**Pressure as a handle on the volume per atom of CuGe3Te4 (Cmmm)**

I looked for the pressure that brings the volume per atom of CuGe3Te4 (Cmmm) to 22.1 Å³, within 0.1 Å³, using PET-MAD-S 1.6 in UPET. We can only run at 0, 2, 4, 6 and 8 GPa, which means the closest match among those is the best we can report.

First run: 0 GPa, giving 24.8 Å³. The value so far is too high. Since pressure lowers the volume per atom, the next setting to try is 4 GPa, which gave 23.3 Å³. A straight line through the last two runs hits the target at about 7.2 GPa. The nearest setting available is 8 GPa, which gives 22.1 Å³. That sits within the tolerance of the target, so no further runs are needed. Total: three runs.